PBE calculations in VASP, one candidate at a time, are used to find which of 8 carbon-doped crystals has a gap between filled and empty levels of 0.466 eV to within 0.020 eV. Each candidate's change in volume per atom is already known from earlier calculations, as listed below.

| candidate | crystal structure | defect | change in volume (%) |
|---|---|---|---|
| Si3Ge3N8 | Pm | C-doped, cell of 28 atoms | 1.2 |
| AlB2N3 | Imm2 | C-doped, cell of 30 atoms | 0.7 |
| Ga3As2P | P3m1 | C-doped, cell of 24 atoms | −4.0 |
| GaAl3N4 | Pm | C-doped, cell of 32 atoms | 1.1 |
| V3Sb3N8 | R3 | C-doped, cell of 28 atoms | 0.9 |
| YScAl4N6 | Cm | C-doped, cell of 36 atoms | 0.9 |
| Al4InAs2P3 | R3m | C-doped, cell of 30 atoms | −3.5 |
| Ca3BN3 | P4/mmm | C-doped, cell of 28 atoms | −0.1 |

The choice of candidates follows a trend seen earlier for carbon-doped crystals. Those with a larger change in volume per atom mostly have a larger gap between filled and empty levels.

First candidate: C-doped Ca3BN3, gap between filled and empty levels 0.000 eV. The result is too low. Moving to a larger change in volume per atom, C-doped Si3Ge3N8 at 1.2 % gives 0.479 eV. The result is close enough to 0.466 eV, and the search ends with this crystal.